### Finding the strain along [001] under uniaxial stress at which Sr2ZrSnO6 (I4/m) reaches a target mean nearest-neighbour distance

Which strain along [001] under uniaxial stress gives Sr2ZrSnO6 (I4/m) a mean nearest-neighbour distance of 2.1726 Å, within 0.0010 Å? Runs with PBEsol in VASP 6.6.1 are carried out until this is settled. The setup permits calculations at -1.6, -0.8, 0, +0.8 and +1.6 %, and no other values can be chosen.

The run at 0 % serves as a starting point and gives 2.1693 Å.

Because the current value is too low and stretching a crystal usually moves its atoms apart, the setting is moved accordingly. The run at +1.6 % gives 2.1763 Å.

From the last two runs, a linear estimate gives about +0.75 %. The next run is made at +0.8 %, the setting closest to it, with the result 2.1732 Å.

The result falls within the tolerance, and the search stops after three runs.